### Finding the thickness of a film with (11-20) faces that gives NbVN2 (P3m1) a set surface energy

We sought the thickness of a film with (11-20) faces at which the surface energy of NbVN2 (P3m1) reached 1.699 J/m² to within 0.007 J/m², using PBEsol calculations in Quantum ESPRESSO 7.5. Runs were possible only at 4.6, 6.1, 7.7 and 9.2 Å.

We started at 6.1 Å, which gave 1.664 J/m². Too low, with no direction known from one run: the next run was at 4.6 Å and gave 1.553 J/m². Reversing direction, we ran at 7.7 Å, with a result of 1.665 J/m². The last step went the right way but not far enough, so the next run was at 9.2 Å. It gave 1.702 J/m². It was within the tolerance, so the search stopped there.